**Screening silicon vacancies for a prescribed defect formation energy**

To identify which of 12 silicon vacancies has a defect formation energy of 14.00 eV within 0.60 eV, we compute the defect formation energy of individual candidates sequentially with PBEsol in VASP. For each candidate, the outward shift of the neighbours has been determined in earlier calculations. These values are collected below.

```
candidate   crystal structure                                                     defect  mean outward shift of neighbours (Å)
FePtSi4                  R-3m                 Si vacancy (3-fold site), cell of 23 atoms                                 -0.03
SiGe3Sn4                 P3m1                               Si vacancy, cell of 31 atoms                                 -0.47
Si2GeSnO8                C2/m                               Si vacancy, cell of 35 atoms                                  0.19
BaLaAl2Si2             P6/mmm                               Si vacancy, cell of 35 atoms                                  0.12
Ti5Si3               P6_3/mcm                               Si vacancy, cell of 31 atoms                                 -0.01
Si3GeO8                  C2/m                 Si vacancy (site 1 of 2), cell of 35 atoms                                  0.13
ZrCuSiP                P4/nmm                               Si vacancy, cell of 31 atoms                                  0.00
TiTaSi4                  F222                Si vacancy (14-fold site), cell of 35 atoms                                 -0.04
Pt8Si3Ge                 C2/m                 Si vacancy (site 2 of 2), cell of 23 atoms                                 -0.04
HfTi3Si4                   Pm                 Si vacancy (site 1 of 4), cell of 31 atoms                                 -0.03
LiSiBO4                   I-4                               Si vacancy, cell of 34 atoms                                  0.24
W2MoSi6                  Fmmm  Si vacancy (next to 3 Mo, 5 Si and 2 W), cell of 26 atoms                                 -0.01
```

The choice of the next candidate is informed by earlier results for silicon vacancies, in which the defect formation energy tends to be higher where the outward shift of the neighbours is larger. The first candidate is the Si vacancy in LiSiBO4, with a calculated defect formation energy of 15.03 eV. With the result too high, the Si vacancy in Si2GeSnO8 is selected for its smaller outward shift of the neighbours (0.19 Å). Its calculated value is 13.68 eV. This crystal is therefore the one sought, and the search ends after two runs.